## Matching a required maximum zone-centre phonon frequency without LO shift within crystals of four elements

This entry searches 10 crystals of four elements for a maximum zone-centre phonon frequency without LO shift of 563.43 cm⁻¹ within 20.00 cm⁻¹, calculating one candidate at a time by r2SCAN in VASP. Earlier calculations give the following values of volume per atom for the candidates.

| candidate | volume per atom (Å³) |
|---|---|
| ScTaPb2O6 (P4/mmm) | 13.488 |
| Sr2ZrPbO6 (Fm-3m) | 14.691 |
| Sc2GaInN4 (Pmmm) | 11.328 |
| AlInSbN (P-4m2) | 20.420 |
| Ga5SbAs2P2 (Imm2) | 22.848 |
| Ba2MnWO6 (Fm-3m) | 13.854 |
| YScAl2N4 (P2/m) | 10.647 |
| Y2ScAlN4 (P4mm) | 12.637 |
| MgBeHg2Te4 (P3m1) | 31.881 |
| Cd3HgTeSe3 (P3m1) | 30.570 |

Among crystals of four elements, a larger volume per atom has mostly gone with a lower maximum zone-centre phonon frequency without LO shift in earlier results. I let this guide which candidate to try.

Cd3HgTeSe3 comes first and gives 186.41 cm⁻¹. The result stays under the target, so the next candidate should have a smaller volume per atom. For Sr2ZrPbO6, with 14.691 Å³, I get 807.96 cm⁻¹. Drawing a straight line through the two latest results, I expect the target at a volume per atom of roughly 20.938 Å³. Among those left, AlInSbN, at 20.420 Å³, is nearest, and I obtain 568.76 cm⁻¹. This is the crystal I was looking for.